### Searching among crystals that contain arsenic for a chosen density

Which of 12 crystals that contain arsenic has a density of 3.35 g/cm³, within 0.10 g/cm³? We answer this by calculating candidates one by one with PBE in VASP.

Below we list the mean atomic mass of all candidates, which is already known.

```
candidate             mean atomic mass (u)
Al4Sb3As (Amm2)                       68.5
Al3InSbAs2P (Amm2)                    62.3
In5Sb3As2 (R3m)                      108.9
AlIn4BAs5P (Cm)                       75.2
Al5AsP2N2 (Cm)                        30.0
Tl3As5O9 (P31m)                       66.6
CaLiAlAs2 (Pmmm)                      44.8
Mo5As4 (I4/m)                         86.6
Al4InAs2P3 (R3m)                      46.6
Ga2BiAs (R3m)                        105.8
TiAl2GaSb2As2 (Pmm2)                  70.6
AlGa2BAs4 (Pm)                        59.6
```

In earlier results for crystals that contain arsenic, the mean atomic mass and the density mostly rise together, those with a higher mean atomic mass having a higher density. We follow this trend in choosing.

The first candidate is Mo5As4, and its density comes out as 8.39 g/cm³. Being above the target, this points to a lower mean atomic mass, so we try CaLiAlAs2 at 44.8 u. It yields 2.76 g/cm³. Following a straight line through the previous two results leads to a mean atomic mass of about 49.2 u, so the next candidate is Al4InAs2P3, at 46.6 u. It gives 3.37 g/cm³. The result agrees with 3.35 g/cm³ within the tolerance, so this is the crystal that was sought.